### The share of Al replaced by Cd at which Al4GaAs5 (Cm) reaches the target lattice parameter a

For Al4GaAs5 (Cm), the lattice parameter a is to be brought to 13.497 Å, within 0.009 Å, by varying the share of Al replaced by Cd. Calculations with r2SCAN in VASP supply the values. No setting other than 0, 8.33, 12.5 and 25 % is available for a run.

A first calculation at 0 % yields 13.309 Å.

A value too low at the extreme setting leaves settings on one side only. Of these, 8.33 % comes next. Its result is 13.394 Å.

By a linear estimate from the two most recent runs, the target lies at about 18.4 %. At 12.5 %, the nearest available setting, the result is 13.428 Å.

The last two runs, joined by a straight line, meet the target near 21.0 %. Of the available settings, 25 % is closest. It gives 13.498 Å.

The target was 13.497 Å. This result is within the tolerance, so no further run is needed.